We want to find the strain along [11-20] under uniaxial stress at which Ba10Br4N5Cl (R-3m) has a volume per atom of 28.157 Å³, to within 0.010 Å³, using PET-OMAD-S calculations in UPET. Calculations are available only at the following settings: 0, +0.75, +1.5 and +2.25 %.

At +1.5 %, the first run gives 28.318 Å³.

With the result too high, we can rely on a simple physical fact: stretching a crystal usually gives it more volume. The setting that this suggests next is 0 %, and it gives 28.160 Å³.

This is within the tolerance, so the search ends here after two runs.